Finding the biaxial strain in the (11-20) plane that gives SiGe (R-3m) a desired maximum zone-centre phonon frequency without LO shift

At which biaxial strain in the (11-20) plane does the maximum zone-centre phonon frequency without LO shift of SiGe (R-3m) come to 495.9 cm⁻¹, within 0.9 cm⁻¹? We settle this by calculations with LDA in CP2K. Calculations are available only at the following settings: -1.5, -1, -0.5 and 0 %.

Starting at -0.5 %, the result is 484.8 cm⁻¹.

Since the result is too low and one point says nothing about the trend, we add a run at -1.5 %. It gives 496.1 cm⁻¹.

This is close enough to 495.9 cm⁻¹ to end the search, which took two runs in total.